**Tuning the surface energy of GePb (zinc blende) by thickness of a film with (110) faces**

Which thickness of a film with (110) faces gives GePb (zinc blende) a surface energy of 0.47 J/m²? The tolerance is 0.01 J/m². Runs with PBE in GPAW settle this. Each run must use one of the settings 4.6, 6.8, 9.1 and 11.4 Å.

At 9.1 Å the result is 0.50 J/m².

The value is too high. One run gives no direction. The second run, at 6.8 Å, yields 0.47 J/m².

The result matches the target of 0.47 J/m² within the tolerance. The search stops after two runs.